Which of 13 crystals of space group I-42d has an elastic constant C44 of 42.3 GPa, within 1.0 GPa? The elastic constant C44 is calculated for one candidate at a time with LDA in SIESTA. Earlier calculations give the volume per atom of each candidate:

\begin{tabular}{lr}
\hline
candidate & volume per atom (Å³) \\
\hline
SiS2 & 20.12 \\
TlCuTe2 & 30.39 \\
AgGaS2 & 20.65 \\
MgSiAs2 & 23.01 \\
AgInTe2 & 32.09 \\
ZnGeAs2 & 22.35 \\
ZnSnAs2 & 24.56 \\
MgCdS2 & 22.88 \\
AlAgTe2 & 29.11 \\
InAgSe2 & 27.02 \\
AlAuTe2 & 29.05 \\
NaAlSe2 & 24.72 \\
MgCdSe2 & 26.25 \\
\hline
\end{tabular}

Among crystals of space group I-42d, a larger volume per atom has mostly gone with a lower elastic constant C44 in earlier results, and the search uses this.

For SiS2, the first candidate, the calculated elastic constant C44 is 45.6 GPa. The value is too high. Moving to a larger volume per atom, we take ZnGeAs2, whose volume per atom is 22.35 Å³, and obtain 50.8 GPa. The rule of thumb fails for ZnGeAs2, whose result is further from the target. Since the volume per atom does not tell the whole story, the search continues. To bring the value down, the next choice has a larger volume per atom: NaAlSe2, with 24.72 Å³, giving 17.7 GPa. A linear estimate from the last two results places the target near a volume per atom of 22.96 Å³. The closest candidate left is MgSiAs2, at 23.01 Å³, which yields 42.9 GPa. This is the crystal the search was looking for. It took four runs.